The question is which of 9 crystals of four elements has a formation energy of -0.700 eV/atom, within 0.080 eV/atom. The formation energy is calculated with PBE+U in VASP, one candidate after the other. Each candidate's mean atomic mass is already known. It is listed below.

| candidate | mean atomic mass (u) |
|---|---|
| K2CoTe2O6 (C2/m) | 44.4 |
| PrGdAl4Ir2 (Immm) | 98.8 |
| NaLiCo2O3 (P2_12_12_1) | 28.0 |
| Sr2LaFe4O8 (Cmmm) | 44.4 |
| Ba4MnAuO6 (Cmcm) | 74.8 |
| EuAl2B2O7 (R-3c) | 28.3 |
| Eu2Cu4Si3Ge (P4mm) | 71.5 |
| VCrBiO6 (P4_2nm) | 45.3 |
| Eu5Ni6Sn14Pb4 (F-43m) | 124.2 |

Among crystals of four elements, a higher mean atomic mass mostly goes with a higher formation energy. Earlier results show this, and the search uses it. First candidate: VCrBiO6. Result: -1.995 eV/atom. The result is below the target. Next is Ba4MnAuO6, whose mean atomic mass is higher, at 74.8 u. It gives -2.391 eV/atom. The result for Ba4MnAuO6 does not follow the rule of thumb. So mean atomic mass does not explain everything. The search continues. Since the value is too low, we move to a higher mean atomic mass and calculate Eu5Ni6Sn14Pb4 (124.2 u), which yields -0.259 eV/atom. Above the target, so we move to a lower mean atomic mass. PrGdAl4Ir2 has 98.8 u and gives -0.701 eV/atom. This is the crystal the search looked for.